Search over biaxial strain in its plane for a target band gap in Sb2Te2O (single layer)

Using PBE+D3(BJ) in CP2K, we searched for the biaxial strain in its plane that brings the band gap of Sb2Te2O (single layer) to 1.010 eV, with a tolerance of 0.010 eV. The geometries entering these calculations come from an earlier relaxation with PBE. The calculations could only be carried out at -1.5, -0.75, 0, +0.75 and +1.5 %, so the answer has to be read from these settings.

The first run, at 0 %, gave 0.905 eV.

The result lay too low. To learn which way to move, we ran a second calculation at -0.75 %, giving 0.848 eV.

A straight line through the last two runs reaches the target at about +1.38 %. The nearest available setting is +1.5 %, and the run there gave 1.013 eV.

Since this is within the tolerance, the search was complete.